# Ba2HfO4 (I4/mmm): mean nearest-neighbour distance as controlled by biaxial strain in the (110) plane

Target: a mean nearest-neighbour distance of 2.244 Å ± 0.002 Å for Ba2HfO4 (I4/mmm). The setting varied is biaxial strain in the (110) plane, and each run is a PBEsol calculation in CP2K 2026.2. The available settings are limited to -1, -0.5, 0, +0.5 and +1 %.

The first run, at -1 %, gives 2.236 Å. The current value is too low, and stretching a crystal usually moves its atoms apart. The search therefore continued with -0.5 %, which produced 2.244 Å. As this is close enough to the target of 2.244 Å, no further runs were needed.